**Crystals that contain antimony screened by lattice thermal conductivity at 300 K**

Among 10 crystals that contain antimony, one is sought whose lattice thermal conductivity at 300 K lies within 1.00 W/(m K) of 28.19 W/(m K). Each candidate is calculated in turn with PET-OMat-S in UPET.

The table below lists the transverse speed of sound of each candidate, taken from earlier calculations.

```
candidate              transverse speed of sound (km/s)
AlSb (zinc blende)                                2.628
AlGa2InSb4 (Amm2)                                 2.193
Ga3SbP2 (I-4m2)                                   2.862
Li2CuSb (F-43m)                                   2.341
LuNiSb (half-Heusler)                             2.654
GaAlSb2 (R3m)                                     2.490
Al6SbP5 (P3m1)                                    3.829
Ga2InSb3 (Imm2)                                   2.097
B5SbAs3P (R3m)                                    4.696
Al3Ga2InSb6 (P3m1)                                2.281
```

For crystals that contain antimony, previous results show that the lattice thermal conductivity at 300 K is mostly higher where the transverse speed of sound is higher. The next candidate is chosen with this in mind.

The first candidate is AlSb, and its lattice thermal conductivity at 300 K comes out at 38.12 W/(m K). Above target. Next: GaAlSb2, lower transverse speed of sound (2.490 km/s). Result: 28.07 W/(m K). The result matches the target of 28.19 W/(m K), so this crystal is the one looked for, found after two runs.